## Identifying a crystal with a specified formation energy among crystals of space group Fm-3m

This section reports on a search among 11 crystals of space group Fm-3m for one with a formation energy of −2.7996 eV/atom, with a tolerance of 0.0800 eV/atom. Each candidate is calculated in turn with PBEsol in VASP 6.6.1. For each candidate, the mean nearest-neighbour distance has been determined in earlier calculations. These values are as follows.

| candidate | mean nearest-neighbour distance (Å) |
|---|---|
| YNbPb2O6 | 2.1894 |
| Ca3In | 3.4362 |
| Cs2CdPbCl6 | 2.8658 |
| Ba2ZnWS6 | 2.5735 |
| Ba2SnPbO6 | 2.2483 |
| La2ScRuO6 | 2.1339 |
| Ba2NbInO6 | 2.1871 |
| Sr2TiCrO6 | 2.0657 |
| K2AuSbCl6 | 2.8289 |
| La2AlBiO6 | 2.0986 |
| Na2PdI6 | 2.9220 |

The choice among the candidates draws on earlier results for crystals of space group Fm-3m, in which those with a larger mean nearest-neighbour distance mostly also have a higher formation energy. The search started from Sr2TiCrO6, for which the calculated formation energy is −2.9066 eV/atom. Since the value falls short of the target, the next candidate was chosen with a larger mean nearest-neighbour distance. This is La2ScRuO6, at 2.1339 Å, and the result was −2.8277 eV/atom. This crystal meets the requirement, and the search is accordingly closed.